**Selecting among crystals that contain antimony by their volume per atom**

The question addressed here is which of 14 crystals that contain antimony reaches a volume per atom of 26.221 Å³, allowing a deviation of 0.800 Å³. Candidates were calculated singly with PBEsol+D3(BJ) in VASP. For every candidate, the mean atomic mass is known beforehand and given below.

| candidate | structure | mean atomic mass (u) |
|---|---|---|
| In4SbAs3 | P-43m | 100.7 |
| Ga3SbP2 | P3m1 | 65.5 |
| AlBSbAs | Pmm2 | 58.6 |
| GaInSbAs | Pmm2 | 95.3 |
| AlInSbAs | R3m | 84.6 |
| GaInSbP | Pmm2 | 84.3 |
| BiSbTe2Se | R3m | 133.0 |
| GaInSbN | Pmm2 | 80.1 |
| Mg2SbN3 | Cmc2_1 | 35.4 |
| Al2In2SbAs3 | Pm | 78.8 |
| AlSb | zinc blende | 74.4 |
| Al2In4Sb5P | P3m1 | 96.1 |
| AlSbO3 | cubic perovskite | 39.3 |
| LaAl2SbO6 | P4/mmm | 41.1 |

Within crystals that contain antimony, the mean atomic mass and the volume per atom have mostly risen together in earlier results, those with a higher mean atomic mass having a larger volume per atom. The next candidate is chosen accordingly.

For Ga3SbP2, the first candidate, the calculated volume per atom is 22.099 Å³.

The next candidate is GaInSbN, selected for its higher mean atomic mass of 80.1 u, since the previous value was too low. Its result is 20.077 Å³.

Contrary to the rule of thumb, the result for GaInSbN moved away from the target, so the mean atomic mass is evidently not the only factor. The search continues. As the result falls short of the target, the search moves to a higher mean atomic mass. The next candidate, Al2In4Sb5P (96.1 u), yields 30.175 Å³.

The last two results define a straight line. It reaches the target at a mean atomic mass of about 89.8 u. Among those left, AlInSbAs is closest, at 84.6 u, and gives 27.812 Å³.

As the result exceeds the target, the search moves to a lower mean atomic mass. The next candidate, GaInSbP (84.3 u), yields 26.003 Å³.

The result falls within the tolerance, so this crystal is the one that was looked for, and the search ends after five runs.